Using PBE in GPAW 26.7.0, we searched for the biaxial strain in the (001) plane at which the volume per atom of TiFeBi2O6 (Amm2) came to 15.48 Å³, within 0.02 Å³. Calculations could be done only for the settings -4.5, -3, -1.5 and 0 %, and no values between or beyond these were available.

I started at 0 %, which gave 15.60 Å³.

At this point the value was too high. From physics, stretching a crystal usually gives it more volume. Following this, −3 % was run next and gave 15.38 Å³.

The last two runs, joined by a straight line, pointed to about −1.6 %. Since the nearest available setting was −1.5 %, the run was made there. It gave 15.47 Å³.

This met the target of 15.48 Å³ within the tolerance, so the search was complete.